# Finding the strain along the line at right angles to a shortest lattice vector under uniaxial stress that gives HfVS4 (single layer) a chosen mean nearest-neighbour distance

Target: a mean nearest-neighbour distance of 2.4374 Å ± 0.0004 Å for HfVS4 (single layer). Setting varied: strain along the line at right angles to a shortest lattice vector under uniaxial stress. Method: PBE, run in GPAW. The accessible settings are limited to -1.6, -0.8, 0, +0.8 and +1.6 %.

At 0 % the first run gives 2.4356 Å. So far the value is too low, and stretching a crystal usually moves its atoms apart. Hence the next run uses +0.8 %. Result: 2.4374 Å. This meets the target: +0.8 % gives 2.4374 Å, after two runs.